### Screening crystals of space group P-1 by mean nearest-neighbour distance

The mean nearest-neighbour distance should be 1.985 Å, within 0.040 Å. Candidates: 13 crystals of space group P-1, calculated in turn with r2SCAN in VASP 6.6.1. The table lists the mean atomic mass, known beforehand, for each candidate.

| candidate | mean atomic mass (u) |
|---|---|
| ZrHfGe2O8 | 45.25 |
| Ba4Zr3HfS12 | 69.31 |
| Ba2Sr2Zr3HfO12 | 54.70 |
| Sr2CrN3 | 44.88 |
| HfTiTaRuO8 | 53.03 |
| La3SiI5 | 119.92 |
| CuWSe4 | 93.88 |
| V2GaInO8 | 34.53 |
| Na2Co4CuAgO8 | 36.32 |
| NaP3H2O9 | 17.46 |
| HfSiGePbO8 | 51.20 |
| NaSb3H2O9 | 35.62 |
| NaAs3H2O9 | 26.25 |

Earlier results for crystals of space group P-1 show that those with a higher mean atomic mass mostly have a larger mean nearest-neighbour distance. This guides the choice of the next candidate. The first candidate is La3SiI5. Its mean nearest-neighbour distance comes out as 3.016 Å. The result is too high. Moving to a lower mean atomic mass, Ba2Sr2Zr3HfO12 at 54.70 u gives 2.213 Å. A straight line through the last two results puts the target at a mean atomic mass of about 36.18 u. Nearest remaining: Na2Co4CuAgO8 (36.32 u), which gives 2.008 Å. This crystal meets the target within the tolerance. The search stops here.